## Finding the biaxial strain in the (001) plane that gives CsHgF3 (cubic perovskite) a chosen density

The target is a density of 6.279 g/cm³ for CsHgF3 (cubic perovskite), within 0.010 g/cm³, and the variable to adjust is the biaxial strain in the (001) plane. Each run was a calculation with PBE in ABINIT. It should be said that runs could only be carried out at -1, 0, +1 and +2 %, and no intermediate settings were considered.

The search began with a run at 0 %, giving 6.355 g/cm³. It is known that stretching a crystal usually lowers its density. As the result up to this point was too high, this pointed towards +1 %, which gave 6.282 g/cm³. The result is within the tolerance of the target, so the search finished after two runs.